Using the biaxial strain in the (0001) plane to bring the minimum direct gap of GaP (wurtzite) to a chosen value

We wanted to find the biaxial strain in the (0001) plane at which GaP (wurtzite) had a minimum direct gap of 1.75 eV, give or take 0.03 eV. For that we ran r2SCAN in the unnamed code. Only the settings -1.5, -0.75, 0, +0.75 and +1.5 % are admissible for the calculations.

The first run, at +0.75 %, gave 1.61 eV. That was too low, and from one run we could not tell which way to move, so we ran a second one at +1.5 %. It gave 1.48 eV. Going by a straight line through the two latest results, the target sat at roughly -0.06 %. The closest setting on offer was 0 %, which came out at 1.74 eV. This was close enough to 1.75 eV, so no further runs were needed.

The table below lists every run described above, in the order they were made.

| strain (%) | minimum direct gap (eV) |
|---|---|
| 0.75 | 1.61 |
| 1.5 | 1.48 |
| 0 | 1.74 |